**Adjusting the share of Zn replaced by Mg to obtain a chosen volume per atom for ZnAlSbTe (R3m)**

This study searches for the share of Zn replaced by Mg that brings the volume per atom of ZnAlSbTe (R3m) to 29.1 Å³, to within 0.1 Å³, using HSE06 calculations in VASP. Only the settings 0, 33.3, 66.7 and 100 % were available for the runs.

We start at 66.7 %, where the calculation yields 30.7 Å³. As the result is too high and the direction of change is not yet known, we try 0 % next and obtain 29.2 Å³. This meets the target of 29.1 Å³: at 0 %, the value is 29.2 Å³, reached after two runs.